## Exercise: adjusting the biaxial strain in the (100) plane to set the maximum zone-centre phonon frequency without LO shift of InS (Pnnm)

The task is to find the biaxial strain in the (100) plane at which InS (Pnnm) has a maximum zone-centre phonon frequency without LO shift of 303.3 cm⁻¹, within 0.8 cm⁻¹. The calculations are carried out with PBE in VASP 6.6.1. Calculations are possible at 0, +1.2, +2.4 and +3.6 %, but not at any setting in between.

At 0 %, the first calculation gives 318.7 cm⁻¹. At the extreme setting the value is too high. With no setting further out to try, the search has to continue on the opposite side, and +2.4 % is the next candidate. Its result is 308.2 cm⁻¹. A linear estimate from the last two runs puts the target at about +3.5 %. The nearest setting we can use is +3.6 %, giving 303.0 cm⁻¹. As this falls within the tolerance, we stop the search, having made three runs in total.